Tuning the in-plane stress of NbSiAs (P4/nmm) by biaxial strain in the (001) plane

Which biaxial strain in the (001) plane gives NbSiAs (P4/nmm) an in-plane stress of −3.4 GPa, within 0.7 GPa? Runs with PBE in GPAW are used to find it. Runs are available only at -2, -1, +1 and +2 %.

The first setting is +1 %. It gives 3.1 GPa. So far the result is too high. Because more stretching needs more tensile stress, the search moved to −1 %. That run gave −3.5 GPa. This is within the tolerance of the target, so the search stops.